Which of 9 crystals of space group Fm-3m that contain oxygen has a maximum zone-centre phonon frequency without LO shift of 823 cm⁻¹, within 5 cm⁻¹? The maximum zone-centre phonon frequency without LO shift is calculated for one candidate at a time with SevenNet-0+D3(BJ) in SevenNet.

For each candidate, the bulk modulus is known from earlier calculations. The values follow.

| candidate | bulk modulus (GPa) |
|---|---|
| NaTi2BiO6 | 183 |
| Ba2TiPbO6 | 119 |
| Ba2TaAsO6 | 158 |
| Ba2TaAlO6 | 160 |
| Ba2ScNbO6 | 146 |
| NaCeTi2O6 | 188 |
| NaScTi2O6 | 203 |
| Ba2NbAlO6 | 157 |
| BaSrZr2O6 | 161 |

Among crystals of space group Fm-3m that contain oxygen, those with a higher bulk modulus mostly have a higher maximum zone-centre phonon frequency without LO shift. The search uses this as a guide.

Starting with Ba2TaAlO6 gives 760 cm⁻¹. Below the target. The search turns to NaTi2BiO6, whose bulk modulus is 183 GPa, a higher value. Its result is 867 cm⁻¹. This is too high. A crystal with a lower bulk modulus is next: BaSrZr2O6, with 161 GPa. It gives 824 cm⁻¹. That is close enough to 823 cm⁻¹. This crystal is the one looked for.